At what biaxial strain in the (0001) plane does the band gap of W2Mo2Se5S3 (P3m1) reach 1.006 eV, to within 0.006 eV? We answer this with calculations using HSE06@PBE in GPAW. Structural relaxation was done beforehand, with PBE+D3(BJ). Calculations can only be run at the following settings: -1.6, -0.8, 0, +0.8 and +1.6 %.

The first run, at −0.8 %, gives 1.025 eV.

This is too high. With only one run it is not clear which way to go, so a second run is made at 0 %. It gives 1.002 eV.

As this falls within the tolerance, we stop the search, having made two runs in total.